The question is which biaxial strain in the (001) plane brings the mean nearest-neighbour distance of Ni4Si3Ge (Pm) to 2.270 Å within 0.001 Å. It is answered by runs with PBEsol in VASP. The available settings are limited to -3, -2, -1 and 0 %.

The first run is at -3 % and gives 2.260 Å. So far the value is too low. It is known that stretching a crystal usually moves its atoms apart. This points to -2 % as the next setting. The result is 2.266 Å. Joined by a straight line, the last two runs reach the target at about -1.3 %. So the next run is at -1 %, the nearest setting available. It gives 2.272 Å. The target 2.270 Å is bracketed by two neighbouring settings, -2 % and -1 %. Both results lie outside the tolerance. So no setting is found. The closest is -1 %, which gives 2.272 Å. Linear interpolation suggests about -1.3 %.